Find the biaxial strain in the (111) plane that brings the strain normal to the plane of MnAu (CsCl type) to 3.71 % within 0.30 %. Calculations use SevenNet-l3i5 in SevenNet 0.13.0. Restrict the search to -3, -1.5, +1.5 and +3 %, since these are the only settings at which runs can be carried out.

At -1.5 % the result is 1.75 %.

At present the value is too low. It is known that a crystal that is stretched in a plane usually gets thinner across it, so the search moves to -3 %. This gives 3.68 %.

This is within the tolerance of the target, so the search ends here.